**Crystals of space group Pmmn: looking for a suitable bulk modulus**

The question was which of 8 crystals of space group Pmmn has a bulk modulus of 65.05 GPa, to within 7.00 GPa. I calculated the bulk modulus for one candidate at a time with PET-MAD-S 1.6 in UPET.

For each candidate, the mean nearest-neighbour distance is known from earlier work, and I've listed it below.

```
candidate	mean nearest-neighbour distance (Å)
TiV	2.57
K3AuSi4	2.76
BaSrCl4	3.05
Au3Pb	2.86
Li2Al3Ag3	2.72
Zr2CN	2.30
WMoB8	1.87
YScN2	2.30
```

Within crystals of space group Pmmn, earlier results point to a lower bulk modulus for those with a larger mean nearest-neighbour distance in most cases, so I used that as a guide.

The first candidate was YScN2, with a bulk modulus of 163.09 GPa.

Being above the target, this pointed towards a larger mean nearest-neighbour distance, so I took Li2Al3Ag3 next, with a mean nearest-neighbour distance of 2.72 Å, and got 67.54 GPa.

This crystal fits the target, so no further candidates needed checking.